Finding the biaxial strain in the (100) plane that gives TaCo2Rh (P4/mmm) a chosen density

This section records a search for the biaxial strain in the (100) plane at which the density of TaCo2Rh (P4/mmm) equals 12.91 g/cm³ to within 0.01 g/cm³. All runs used PBE in SIESTA 5.4.2. I can only run the calculation at the following settings: -0.75, 0, +0.75 and +1.5 %.

I started at 0 %, which gives 12.81 g/cm³. The current value is too low. From physics, stretching a crystal usually lowers its density. The next setting is therefore -0.75 %, and there the value is 12.91 g/cm³. The result meets the target of 12.91 g/cm³ within the tolerance, so the search ends after two runs.